For Pt2Si (I4/mmm), I searched for the pressure that sets its c-axis Drude plasma energy to 9.253 eV, within 0.005 eV, using PBEsol in the unnamed plane-wave code. I could only run the calculations at 0, 1.5, 3 and 6 GPa, so the answer has to come from those settings.

At 0 GPa, the result is 9.161 eV. Because I had started at an extreme setting and fallen short, there was only one direction left to go. I moved to 3 GPa and obtained 9.209 eV. By a straight line through the last two points, the target should lie around 5.8 GPa. At 6 GPa, the nearest setting, the result is 9.254 eV. That result lies within the tolerance, so three runs were all it took.

Here is the full record of those runs, in the order they were made.

| pressure (GPa) | c-axis Drude plasma energy (eV) |
|---|---|
| 0 | 9.161 |
| 3 | 9.209 |
| 6 | 9.254 |